Which of 15 crystals that contain aluminium has a volume per atom of 8.21 Å³, within 0.70 Å³? We calculate the volume per atom one candidate at a time with LDA in the unnamed code. The following table collects the mean atomic mass, which is known in advance for all candidates.

```
candidate	structure	mean atomic mass (u)
LaLuAl2O6	P4/mmm	46.38
Al3InSb4	R3m	85.35
SrHfAl2O6	I-42m	41.61
AlGa2InAsP3	Cm	56.14
AlPt3	Cu3Au type	153.06
AlGa2InAs4	P-42m	72.62
Al6CuIrMo	I4mm	57.07
GaAl3N4	Amm2	25.84
AlGa4In3As8	R3m	78.11
LaZrAlPbO6	F-43m	56.03
Al2IN	P-6m2	48.72
NaAlTe2	Amm2	76.29
AlN	WC type	20.49
Al3In5P4N4	Cm	52.19
Al2B4PN5	P3m1	16.52
```

For crystals that contain aluminium, earlier results indicate that the volume per atom is mostly larger where the mean atomic mass is higher, and the search made use of this.

Starting with LaZrAlPbO6, the calculated volume per atom is 11.99 Å³. Since the result lies above the target, we turn to a crystal with a lower mean atomic mass, namely SrHfAl2O6 (41.61 u), which yields 9.77 Å³. A straight line through the last two results puts the target at a mean atomic mass of about 31.48 u. Of the remaining candidates, GaAl3N4 comes closest (25.84 u), and it gives 10.87 Å³. Against the rule of thumb, the step to GaAl3N4 moved the result away from the target. The mean atomic mass is therefore not all that matters, and we carry on. Since the result lies above the target, we turn to a crystal with a lower mean atomic mass, namely Al2B4PN5 (16.52 u), which yields 8.24 Å³. With 8.24 Å³, Al2B4PN5 meets the target of 8.21 Å³, and the search ends after four runs.